At which share of Sr replaced by Pb does the density of SrAlGeH (P3m1) come to 4.875 g/cm³, within 0.100 g/cm³? This was determined from PET-MAD-S 1.6 calculations performed in UPET. Runs are available at 0, 33.3, 66.7 and 100 % and at no other settings.

The first run was performed at 100 % and gave 6.427 g/cm³.

An extreme setting was used for the first run, and its value exceeded the target. The remaining candidates therefore all lay to one side of it. Moving to 66.7 % gave 5.589 g/cm³.

A linear estimate based on the last two runs places the target near 38 %. We therefore calculated at 33.3 %, the closest available setting, and obtained 4.815 g/cm³.

With this value inside the tolerance, the search was concluded.

All of the runs discussed so far are collected in the following table, in the sequence in which they were performed.

```
share replaced (%)  density (g/cm³)
100                           6.427
66.7                          5.589
33.3                          4.815
```